### Finding the share of As replaced by P at which Al4SbAs3 (Pmm2) reaches a target volume per atom

Here is how I found the share of As replaced by P at which Al4SbAs3 (Pmm2) has a volume per atom of 23.6 Å³, to within 0.1 Å³. All runs were done with PBE in VASP. The settings open to us are 0, 33.3, 66.7 and 100 %, and no other values can be run.

The first run, at 100 %, gave 22.9 Å³. With the first run at the very end of the range and its value too low, there was just one direction left to go. 66.7 % came next and gave 23.6 Å³. Since this lies within the tolerance, the search was complete after two runs.